Screening crystals of space group P4/mmm by effective electron mass

The question for this part of the work was which of 12 crystals of space group P4/mmm reaches an effective electron mass of 0.34 mₑ, within 0.01 mₑ. We answered it with PBE+D3(BJ) calculations in CP2K 2026.2, one candidate after another. As a starting point, the band gap of each candidate, obtained in earlier calculations, is given in the table below.

```
candidate   band gap (eV)
CsRbI2              3.521
Rb4SrSe2F2          1.020
Na4SrSe2F2          1.307
BaSrF4              6.460
RbSrIBr2            3.736
K4SrSe2F2           1.131
Li2ClF              6.785
CsRbCl2             4.899
CsRbBr2             4.090
K6IBrO2             0.985
Rb2ClF              4.672
K2ClF               5.104
```

Since earlier work on crystals of space group P4/mmm found that a larger band gap usually accompanies a larger effective electron mass, the candidates were chosen with this in mind.

The first candidate was Na4SrSe2F2, whose effective electron mass came out as 0.42 mₑ. That was higher than wanted, so the search continued with K6IBrO2, which has a smaller band gap at 0.985 eV. Its result was 0.34 mₑ. This is the crystal that was sought, so the search ended here after two runs.